## Minimum direct gap of ZnCdCl4 (single layer) as a function of biaxial strain in its plane

We want to know the biaxial strain in its plane at which ZnCdCl4 (single layer) has a minimum direct gap of 3.90 eV, to within 0.01 eV. The runs below were done with PBE in GPAW 26.7.0. Calculations are available only at the following settings: 0, +1.2, +2.4 and +3.6 %.

The search begins with a run at 0 %. The result is 4.01 eV. With the first run at the edge of the range and its value too high, there is just one direction left. We continue with +2.4 % and obtain 3.87 eV.

The target lies between the results at 0 % and +2.4 %, so the next run is at +1.2 %, between the two. It gives 3.94 eV. For the settings available, 3.90 eV cannot be hit. It lies between the results of the neighbouring settings +1.2 % and +2.4 %, and neither is within the tolerance. The nearest result is 3.87 eV, from +2.4 %. Drawing a straight line between the two gives about +1.9 % for the target.